## Selecting from crystals of space group C2/m that contain rhodium by target formation energy

Among 10 crystals of space group C2/m that contain rhodium, the task is to find a crystal whose formation energy is 0.25 eV/atom to within 0.05 eV/atom. The formation energy is calculated with SevenNet-l3i5, in SevenNet, candidate by candidate.

Earlier calculations give the following volume per atom for each candidate.

| candidate | volume per atom (Å³) |
|---|---|
| Co5Rh | 11.4 |
| Rh2Ru3 | 14.0 |
| CoPt2Rh | 14.5 |
| CoRhIr2 | 13.7 |
| CoPd2Rh | 14.3 |
| Na2LiRh3O6 | 10.9 |
| Co2Rh3Ru | 13.2 |
| CoNi2Rh | 11.7 |
| CoAu2Rh | 15.6 |
| NaLi2Rh3O6 | 10.4 |

In crystals of space group C2/m that contain rhodium, as earlier results show, a higher formation energy mostly accompanies a larger volume per atom. The search uses this as a guide.

First comes Co2Rh3Ru. Its formation energy is 0.14 eV/atom. Below target. Next is CoRhIr2, whose volume per atom is larger, at 13.7 Å³. It returns 0.01 eV/atom. CoRhIr2 runs against the expected trend and moves away from the target. Other factors besides the volume per atom play a part. The search continues. As the value is below the target, CoPt2Rh is chosen next for its larger volume per atom of 14.5 Å³. It yields −0.02 eV/atom. Against the rule of thumb, CoPt2Rh lands further from the target. The volume per atom alone does not decide the outcome, and the search goes on. As the value is below the target, CoAu2Rh is chosen next for its larger volume per atom of 15.6 Å³. It yields 0.24 eV/atom. The result is close enough to the target, and the search among crystals stops here.